Calculations with PBE in Quantum ESPRESSO 7.5 tell us at which biaxial strain in the (100) plane the density of PdRuGe2 (Pmn2_1) equals 9.455 g/cm³ within 0.010 g/cm³. The available runs use -1.5, -0.75, 0, +0.75 and +1.5 %, and nothing lies in between.

We start at +0.75 % and obtain 9.295 g/cm³. The current result is too low. Since stretching a crystal usually lowers its density, the next run moves to -0.75 %, which gives 9.420 g/cm³. The last two runs, joined by a straight line, point to about -1.17 %. At -1.5 %, the nearest available setting, we find 9.477 g/cm³. No available setting meets the target of 9.455 g/cm³. The neighbouring settings -1.5 % and -0.75 % bracket it, yet both miss the tolerance. Of the two, -1.5 % comes closest at 9.477 g/cm³, and a linear interpolation places the target near -1.21 %.